My aim was a crystal with a change in volume per atom of 1.59 %, within 0.10 %, chosen from 8 point defects in crystals that contain tin. I calculated each candidate's change in volume per atom in turn with BEEF-vdW in VASP.

The table below lists the distance to the site's neighbours for every candidate, taken from earlier calculations.

| candidate | crystal structure | defect | mean distance to neighbours (Å) |
|---|---|---|---|
| PtSn2 | fluorite | Au-doped, cell of 24 atoms | 2.93 |
| Pt3Sn4 | R-3m | 6.25% Pb | 3.01 |
| V3Sn | Pm-3n | 16.7% Mo | 2.90 |
| SnO2 | Pbcn | H-doped, cell of 24 atoms | 2.22 |
| Cu2ZnSnS4 | I-4 | Na-doped, cell of 32 atoms | 2.61 |
| Pt2Sn3 | P6_3/mmc | 4.17% Ga | 3.05 |
| Pd9Sn2Bi | P4/mmm | Zn-doped, cell of 24 atoms | 2.85 |
| InNi3Sn2 | P6/mmm | Pb-doped, cell of 36 atoms | 2.72 |

To pick the next candidate, I leaned on a pattern seen in earlier results for point defects in crystals that contain tin: where the distance to the site's neighbours is larger, the change in volume per atom is mostly smaller.

I started with Pt3Sn4 with 6.25% Pb, which gives 0.84 %. The value is too low, so the next candidate has a smaller distance to the site's neighbours: V3Sn with 16.7% Mo, at 2.90 Å, giving 1.60 %. That value is what I was looking for, so the search ends with this crystal.